The aim is to identify, among 13 crystals of space group P-3m1, a crystal with a minimum direct gap of 5.0 eV within 0.1 eV, calculating the minimum direct gap of one candidate after another with G0W0@LDA in ABINIT 10.8.3. The geometries are taken from an earlier relaxation carried out with PBEsol.

The candidates are listed below together with their known mean atomic mass.

| candidate | mean atomic mass (u) |
|---|---|
| Sr3TeO2 | 70.4 |
| K2PtC2 | 59.5 |
| Rb2PtC2 | 78.0 |
| Li2SnN2 | 32.1 |
| K2AgCl3 | 48.7 |
| Rb2PdC2 | 60.3 |
| MgBe2N2 | 14.1 |
| Mg3Sb2 | 63.3 |
| SrMg2Sb2 | 76.0 |
| K2PdC2 | 41.7 |
| Cs2PdC2 | 79.3 |
| Sr3SO2 | 54.5 |
| ZnBe2N2 | 22.3 |

The choice is guided by earlier results for crystals of space group P-3m1, in which the minimum direct gap mostly falls as the mean atomic mass rises.

First to be calculated is Sr3SO2, which comes out at 4.6 eV.

Since the result lies below the target, the next candidate should have a lower mean atomic mass. The crystal K2AgCl3, with 48.7 u, gives 5.0 eV.

The answer is therefore K2AgCl3, with 5.0 eV, found in two runs.